We want to know the biaxial strain in the (001) plane at which ScInSi2O7 (C2) has an in-plane stress of 3.72 GPa, to within 0.40 GPa. The runs below were done with SevenNet-l3i5 in SevenNet 0.13.0. Calculations are available only at the following settings: -2, -1, +1 and +2 %.

At -2 %, the first run gives -4.31 GPa.

We know that more stretching needs more tensile stress. With the value too low, the next run uses +1 % and gives 2.01 GPa.

A straight line through the last two runs reaches the target at about +1.8 %. The nearest setting available is +2 %, which gives 3.93 GPa.

The result lies within the tolerance, and no further runs are needed.